Selecting from crystals that contain rubidium by effective electron mass

Exercise: search 10 crystals that contain rubidium for an effective electron mass of 0.50 mₑ. The tolerance is 0.02 mₑ. We calculate one candidate at a time with r2SCAN+D3(BJ) in VASP. Earlier calculations give the band gap of each candidate. The table below lists these values.

```
candidate          structure  band gap (eV)
Rb2CdCl2F2            P4/mmm            4.1
RbMg2AsSe              I-4m2            1.0
RbCdCl3     cubic perovskite            2.5
RbLaO2                  R-3m            3.9
RbSnCl3     cubic perovskite            0.8
RbPbCl3     cubic perovskite            2.3
Rb2CaH2Cl2            P4/mmm            4.2
RbCa2AsSe              I-4m2            0.7
RbN3                  P4/mmm            4.2
RbEuCl3     cubic perovskite            0.5
```

Earlier results give us a guide for crystals that contain rubidium. The band gap and the effective electron mass mostly rise together in them. So a larger band gap points to a larger effective electron mass. First we take RbSnCl3. Its effective electron mass is 0.16 mₑ. Too low. Next comes RbCdCl3, with a larger band gap of 2.5 eV. It yields 0.27 mₑ. The last result lies below the target. We pick Rb2CdCl2F2, since its band gap of 4.1 eV is larger. Its result is 0.49 mₑ. This is within the tolerance. So this crystal is the one we were looking for.